### Search over share of In replaced by Ga for a target mean nearest-neighbour distance of In2AsP (Cm)

For In2AsP (Cm), the question was at which share of In replaced by Ga its mean nearest-neighbour distance would equal 2.524 Å, within 0.010 Å. It was answered with PET-OMAD-S calculations run in UPET. Only 0, 16.7, 66.7, 83.3 and 100 % were available as settings for the runs.

The first run, at 100 %, gave 2.384 Å. The value from the first run, made at the edge of the available settings, was too low. This left settings on one side only. 66.7 % came next and gave 2.425 Å. Continuing the same way, the next run was made at 16.7 %, giving 2.519 Å. Since this lay within the tolerance, the search was complete.